# Tuning the volume per atom of CrPdO2 (C2/m) by biaxial strain in the (010) plane

Calculations with MACE-MPA-0 in MACE are used to find the biaxial strain in the (010) plane at which CrPdO2 (C2/m) attains a volume per atom of 11.98 Å³, to within 0.02 Å³. Calculations are available only at the settings -2.25, -1.5, -0.75 and 0 %.

Starting at 0 %, the calculation returns 12.03 Å³.

The value obtained so far is too high. Since stretching a crystal usually gives it more volume, the next run uses -1.5 %, which gives 11.82 Å³.

The runs at -1.5 % and 0 % enclose the target. An intermediate setting, -0.75 %, gives 11.92 Å³.

No setting in the available range achieves the target of 11.98 Å³ within the tolerance. The results for -0.75 % and 0 %, which are neighbours, lie on either side of it. The nearer of the two is 0 %, at 12.03 Å³, and a straight line through both results crosses the target at approximately -0.34 %.